**The density of AlPt3 (Cu3Au type) as a function of biaxial strain in the (111) plane, and where it meets the target**

The question is at which biaxial strain in the (111) plane the density of AlPt3 (Cu3Au type) reaches 17.065 g/cm³, to within 0.040 g/cm³. We answer it by calculation with r2SCAN in VASP 6.6.1. It is worth stating the constraint explicitly: the only settings available for runs are -2, -1, 0, +1 and +2 %.

At 0 %, the starting point, the result is 17.258 g/cm³. The value so far is too high. Since stretching a crystal usually lowers its density, the next setting should lie on the side this indicates, and so we take +2 %, which gives 16.864 g/cm³. A straight line through the last two runs reaches the target at about +1.0 %. The nearest available setting is +1 %, and it gives 17.056 g/cm³. That lies within the tolerance of the target, so the search ends here.